## Biaxial strain in the (001) plane and the mean nearest-neighbour distance of HfTiNb2N4 (Pmm2)

The task is to find the biaxial strain in the (001) plane at which the mean nearest-neighbour distance of HfTiNb2N4 (Pmm2) reaches 2.153 Å, within 0.002 Å. PET-MAD-S 1.6 calculations in UPET 0.3.1 provide the answer. The setup permits calculations at -1.5, -0.75, 0, +0.75 and +1.5 % and at no other settings.

We start at +1.5 % and obtain 2.174 Å. The current result is too high, and stretching a crystal usually moves its atoms apart. The search therefore tries +0.75 % next and obtains 2.169 Å. The linear estimate from the last two runs puts the target near -1.65 %. We run the closest setting, -1.5 %, and get 2.142 Å. A linear estimate from the last two results points to roughly -0.58 %, so the next run goes to -0.75 %, the closest available setting, and returns 2.153 Å. This lies within the tolerance around the target of 2.153 Å, so the search stops after four runs.